The question is at which biaxial strain in the (11-20) plane the density of AgBiTeSe (R3m) reaches 6.716 g/cm³, within 0.010 g/cm³. Calculations with CHGNet 0.3.0 in the chgnet package are used to answer it. Calculations could be carried out only at the following settings: -2.4, -1.2, 0, +1.2 and +2.4 %.

The first run, at +1.2 %, gave 6.672 g/cm³. It is known that stretching a crystal usually lowers its density. As the present value is too low, the search moved to -1.2 %, which gave 6.786 g/cm³. According to a linear estimate based on the last two runs, the target lies at about +0.3 %. The nearest possible setting is 0 %, and it gave 6.723 g/cm³. This result falls within the accepted tolerance around the target of 6.716 g/cm³. No further setting was tested.